We searched for the pressure that brought the band gap of KF (rock salt) to 8.1 eV, within 0.1 eV, using r2SCAN calculations in VASP 6.6.1. The available settings were 0, 4, 8 and 12 GPa, and no runs were made at other values.

At 0 GPa, the first calculation gave 6.9 eV. The first result, obtained at the end of the available range, was too low. Only one direction was left to search, and 4 GPa was tried next. It gave 7.4 eV. The last two runs, joined by a straight line, pointed to about 9.6 GPa. The next run was therefore made at 8 GPa, the nearest available setting, and gave 7.8 eV. Drawing a straight line through the last two results gave about 11.0 GPa for the target. The run at 12 GPa, the nearest possible setting, gave 8.1 eV. With this result inside the tolerance, the search was complete after four runs.